Here I try to find, out of 12 crystals with the cubic perovskite structure that contain fluorine, one whose electronic permittivity is 2.52 within 0.02. Each candidate is calculated separately with r2SCAN in the unnamed code. The table gives the minimum direct gap of each candidate, taken from earlier calculations.

```
candidate,minimum direct gap (eV)
CsCdF3,5.4
RbCaF3,7.6
CaLiF3,7.5
CsCaF3,8.1
CsMgF3,8.0
NaMgF3,7.5
CsZnF3,5.3
RbZnF3,6.2
RbCdF3,5.6
KMgF3,8.6
BaLiF3,7.4
RbMgF3,8.5
```

Earlier results for crystals with the cubic perovskite structure that contain fluorine show that those with a larger minimum direct gap mostly have a lower electronic permittivity. I used this to choose among the candidates.

For RbZnF3, the first candidate, I get 2.40. The result is too low. I move to a smaller minimum direct gap and try RbCdF3 (5.6 eV), which gives 2.30. Contrary to the rule of thumb, RbCdF3 took the value further from the target. The minimum direct gap clearly does not decide everything, and I go on. To bring the value up, I pick CsZnF3, with a smaller minimum direct gap (5.3 eV), and get 2.64. From a straight line through the last two points, the target should lie at a minimum direct gap of about 5.4 eV. Among the remaining crystals, CsCdF3 at 5.4 eV is closest. It gives 2.51. It matches the target of 2.52, so the search ends with this crystal.